I look among 10 crystals of space group Pmm2 for one with a band gap of 0.5 eV within 0.1 eV, calculating each candidate in turn with r2SCAN in the unnamed code.

The mean atomic mass of each candidate is already known and is listed below.

```json
[
  {"candidate": "CdHgSeS", "mean atomic mass (u)": 106.0},
  {"candidate": "Zr2TaMoSi4", "mean atomic mass (u)": 71.5},
  {"candidate": "ZrHf2Pb3O9", "mean atomic mass (u)": 80.9},
  {"candidate": "RbCeSeO", "mean atomic mass (u)": 80.1},
  {"candidate": "RbYSeO", "mean atomic mass (u)": 67.3},
  {"candidate": "Hg4SeS3", "mean atomic mass (u)": 122.2},
  {"candidate": "W3MoO12", "mean atomic mass (u)": 52.5},
  {"candidate": "Al5GaP6", "mean atomic mass (u)": 32.5},
  {"candidate": "CuAu2Pd3Sn2", "mean atomic mass (u)": 126.8},
  {"candidate": "La2Al3Pb", "mean atomic mass (u)": 94.3}
]
```

Earlier results for crystals of space group Pmm2 show that those with a higher mean atomic mass mostly have a smaller band gap. I used this to choose among the candidates.

1. The first candidate is La2Al3Pb, with a band gap of 0.0 eV.
2. The result is too low. I move to a lower mean atomic mass and try RbCeSeO (80.1 u), which gives 0.5 eV.

This crystal meets the target of 0.5 eV, which ends the search.